The aim is to find the strain along [0001] under uniaxial stress that brings the density of Zr5Ge3 (P6_3/mcm) to 6.84 g/cm³, with a tolerance of 0.01 g/cm³. Runs were done with PBE in CP2K 2026.2. Only a fixed set of settings can be used for the runs, namely 0, +1, +2 and +3 %.

At 0 %, a value of 6.94 g/cm³ is obtained. The value so far is too high. Since stretching a crystal usually lowers its density, the next run uses +1 %, which gives 6.89 g/cm³. From a straight line through the two most recent results, the target should be met near +2.0 %. The run was made at +2 %, the nearest possible setting, giving 6.84 g/cm³. The result is close enough to the target of 6.84 g/cm³, and three runs were needed in total.